### Locating the pressure at which NaI (rock salt) attains a prescribed volume per atom

The question here is at which pressure the volume per atom of NaI (rock salt) reaches 30.4 Å³, within 0.2 Å³, and calculations with SevenNet-0 in SevenNet are used to answer it. Only the settings 0, 1, 2, 3 and 4 GPa are open to calculation, which means that the value in question has to be located within this fixed set.

At 0 GPa, the starting point, the result is 34.5 Å³. It is known that pressure lowers the volume per atom. With the current value too high, this fixes the side on which the search must continue, and the run with 2 GPa returned 30.9 Å³.

The direction was right but the step too small, so the next run is made further on, at 3 GPa, and gives 29.7 Å³. No available setting gives a result within the tolerance. The target 30.4 Å³ falls between the results for the neighbouring settings 2 GPa and 3 GPa, yet both remain too far from it. Of these, 2 GPa comes closest, at 30.9 Å³. Interpolating linearly between them, the target would be reached near 2.4 GPa.